The question is which share of Si replaced by Pb brings the volume per atom of Si3Ge3SnC (Amm2) to 27.415 Å³, within 0.400 Å³. Calculations with r2SCAN in the unnamed code answer it. The set of possible settings is limited to 0, 33.3, 66.7 and 100 %.

The first run, at 66.7 %, gives 24.699 Å³.

The result lies below the target. With one point, the trend is unknown. The next run, at 100 %, gives 27.494 Å³.

The result lies within the tolerance. No further runs are needed.